The target is a lattice thermal conductivity at 300 K of 41.1 W/(m K) for Mg2SiO4 (spinel), with a tolerance of 0.9 W/(m K). The pressure is varied between runs, each calculated with PET-MAD-S 1.6 in UPET. At settings other than 0, 2.5, 5 and 7.5 GPa, no runs could be done.

The calculation at 0 GPa serves as a starting point and gives 29.7 W/(m K).
Since the search began at an end of the range and the result there is too low, only one side of the range is left to examine. The calculation at 2.5 GPa gives 35.3 W/(m K).
A linear estimate from the last two results places the target near 5.1 GPa. The run is made at 5 GPa, the closest available setting, and yields 41.0 W/(m K).
This lies within the tolerance, and the search ends after three runs.

The following table records each run in the sequence in which it was made.

```
pressure (GPa)	lattice thermal conductivity at 300 K (W/(m K))
0	29.7
2.5	35.3
5	41.0
```